I want to find the pressure at which AlGaO3 (R32) has a minimum optical phonon frequency of 191 cm⁻¹, within 1 cm⁻¹. For this, I run PBE calculations in VASP 6.6.1. I can run the calculations only at the following settings: 0, 2.5, 5 and 7.5 GPa.

My first calculation is at 0 GPa, with a result of 179 cm⁻¹. I began at the extreme setting of the range. That result fell short of the target, which leaves only the settings on one side. With 5 GPa I get 187 cm⁻¹.

The linear estimate from the last two runs is about 7.5 GPa. The closest setting is 7.5 GPa. It gives 191 cm⁻¹. That meets the target of 191 cm⁻¹ within the tolerance, and the search ends after three runs.